Which of 9 crystals that contain selenium has a band gap of 1.155 eV, within 0.100 eV? Candidates are calculated one after another with HSE06 in VASP. The geometries used here come from an earlier relaxation with r2SCAN. Known values of mean atomic mass for all candidates are listed below.

| candidate | structure | mean atomic mass (u) |
|---|---|---|
| Cd3SeS2 | Imm2 | 80.05 |
| Mg6Se5S | P-62m | 47.73 |
| TaCu3Se2S2 | Cmm2 | 74.21 |
| MgBeSe2 | P-4m2 | 47.81 |
| MgAu2SiSe3S | Cm | 89.41 |
| Sc2Sn2Se5 | Cm | 80.24 |
| Cd6SeS5 | P3m1 | 76.14 |
| TiZnCu2Se2S2 | Ama2 | 57.80 |
| MgHg2Se2S | P3m1 | 102.58 |

Among crystals that contain selenium, a higher mean atomic mass has mostly gone with a smaller band gap in earlier results, and the search uses this to choose.

A first calculation, for Cd3SeS2, yields 1.860 eV.

Since the result exceeds the target, MgAu2SiSe3S follows, its mean atomic mass being higher at 89.41 u. The result is 1.170 eV.

Here the crystal that was looked for is found, and no further candidates are needed.